The task is to find the strain along [0001] under uniaxial stress at which LaYS3 (P3m1) has a band gap of 1.959 eV, within 0.004 eV. I use LDA calculations in Elk 10.4.9 for it. I relaxed the crystal structures beforehand with PBE, a different method from the one behind these values. The available runs cover 0, +1.2, +2.4 and +3.6 %, with nothing in between.

The first result, at 0 %, is 1.985 eV. The first run was made at an extreme of the available settings, and the value obtained was too high. Only the settings on one side therefore remain, and +2.4 % is taken next. It gives 1.933 eV.

Going by a straight line through the last two points, the target lies at about +1.2 %. So I take +1.2 %, the nearest setting, which gives 1.959 eV. It falls within the tolerance, which ends the search after three runs.